Screening crystals of space group R-3c for a given Young's modulus

Question: which of 13 crystals of space group R-3c reaches a Young's modulus of 209.35 GPa, within 9.00 GPa? I compute candidates one by one using MACE-MPA-0+D3(BJ) in MACE.

The table below lists the formation energy of every candidate, taken from earlier calculations.

```
candidate	formation energy (eV/atom)
Rb3AuO2	-1.0985
NaPO3	-1.8999
LaAlO3	-3.5835
ZnCS3	-0.0958
MgSiO3	-2.7567
ZnSe3C	0.2218
MgGeO3	-2.2106
Y2O3	-3.7464
LiBiO3	-1.4319
ScInO3	-2.6486
Lu2O3	-3.9202
TaCuO3	-2.1463
AlInO3	-2.4515
```

Among crystals of space group R-3c, a higher formation energy has mostly gone with a lower Young's modulus in earlier results. This guides which candidate I try next. The search begins with AlInO3, with a Young's modulus of 153.40 GPa. Too low. I pick Y2O3, with a lower formation energy of −3.7464 eV/atom, and get 156.57 GPa. That is too low, so I turn to a crystal with a lower formation energy: Lu2O3, at −3.9202 eV/atom. It gives 210.37 GPa. This is the crystal I was looking for, so the search ends here.